At which pressure does the mean nearest-neighbour distance of Cu3Pd3Sn2 (R-3m) reach 2.5991 Å, within 0.0050 Å? Calculations with PET-MAD-S 1.6 in UPET are used to find it. Only the settings 0, 4, 8 and 16 GPa are available for runs.

At 4 GPa, the result is 2.6147 Å. The current value is too high. Since pressure usually brings the atoms closer together, the next run uses 16 GPa, which gives 2.5473 Å. From the last two runs, a linear estimate gives roughly 6.8 GPa. The closest setting that can be used is 8 GPa. It yields 2.5898 Å. Result: no setting within tolerance. Best available is 8 GPa at 2.5898 Å. The target of 2.5991 Å falls between 4 GPa and 8 GPa, and a linear fit between them gives about 6.5 GPa.